## Searching films that contain indium for a target ionisation energy

We searched 11 films that contain indium for an ionisation energy of 5.45 eV (tolerance 0.04 eV), calculating one candidate after another with PBE+D3(BJ) in Quantum ESPRESSO. Relaxation of the structures had been done with PBEsol ahead of these runs.

From earlier calculations, the candidates have the following band gaps:

```
candidate,crystal structure,film,band gap (eV)
InAgTeS(11-20),R3m,4.0 Å,2.528
In2AsP(11-20),R3m,8.5 Å,1.079
GaInP2(11-20),P3m1,8.0 Å,1.684
In2SbAs(110),–,"9 Å, Sb at the surface",0.635
InAlN2(11-20),P3m1,8.3 Å,1.034
InN(10-10),wurtzite,12.3 Å,0.211
AlInP2(11-20),R3m,6.0 Å,0.610
AlIn2Sb2As(11-20),P3m1,11.1 Å,0.717
InSb(110),zinc blende,13.9 Å,0.557
In2O3(0001),R-3c,4.9 Å,1.233
InBAsP(100),Pmn2_1,7.4 Å,1.120
```

Among earlier results for films that contain indium, those with a larger band gap mostly have a higher ionisation energy, which guides the choice here.

First up is InN(10-10): its ionisation energy comes out at 5.10 eV.

The result is below the target, so we moved to AlIn2Sb2As(11-20), whose band gap is larger at 0.717 eV. It gives 4.75 eV.

The rule of thumb fails for AlIn2Sb2As(11-20), whose result moved away from the target. Clearly the band gap is not the whole story, and the search continues. Since the value falls short, we chose GaInP2(11-20), with a larger band gap of 1.684 eV, and obtained 5.42 eV.

This is the crystal sought, so the search ends here.